# Matching a target elastic constant C13 within crystals that contain sodium

The search covers 9 crystals that contain sodium for an elastic constant C13 of 12 GPa, within 2 GPa. Each candidate is run separately with PBE in the unnamed plane-wave code. Each candidate's formation energy, taken from earlier calculations:

| candidate | formation energy (eV/atom) |
|---|---|
| Na2TiMoO6 (P4/mmm) | −2.2461 |
| NaSc2AgTe4 (P4/mmm) | −0.8243 |
| NaLi3Nb2Sb2O12 (R3) | −2.0502 |
| Na4LiH5 (I4/mmm) | −0.2086 |
| NaBiTe2 (R-3m) | −0.5463 |
| Na4MgTe2Br2 (I4/mmm) | −1.1037 |
| NaLaSO (P4/nmm) | −2.3022 |
| NaSc2CuTe4 (P4/mmm) | −0.7722 |
| NaTaO3 (R-3) | −2.6365 |

Since a higher formation energy has mostly meant a lower elastic constant C13 for crystals that contain sodium in earlier results, the next candidate is picked by its formation energy.

1. First candidate: NaTaO3, with an elastic constant C13 of 26 GPa.
2. To come down, the next choice is NaLi3Nb2Sb2O12, whose formation energy of −2.0502 eV/atom is higher. It gives 82 GPa.
3. Against the rule of thumb, NaLi3Nb2Sb2O12 lands further from the target. The formation energy alone does not decide the result, and the search continues. To come down, the next choice is Na4LiH5, whose formation energy of −0.2086 eV/atom is higher. It gives 13 GPa.

This crystal fits the target, so the search stops here.